Runs with PBEsol in Quantum ESPRESSO were made to find the biaxial strain in the (010) plane at which Y2HSe2I (Pmm2) had a density of 5.22 g/cm³, within 0.03 g/cm³. The workflow allowed runs at -3, -1.5, 0, +1.5 and +3 % and at no other settings.

At 0 %, the first run gave 5.52 g/cm³. At this point the result was too high. It is known that stretching a crystal usually lowers its density. The search therefore moved to +1.5 %, which gave 5.38 g/cm³. A linear estimate from the last two runs put the target at about +3.2 %, so the next run was made at the nearest available setting, +3 %. It gave 5.24 g/cm³. The result lay close enough to the target of 5.22 g/cm³, so the search stopped here.

The runs are tabulated below in the order in which they were performed.

| strain (%) | density (g/cm³) |
|---|---|
| 0 | 5.52 |
| 1.5 | 5.38 |
| 3 | 5.24 |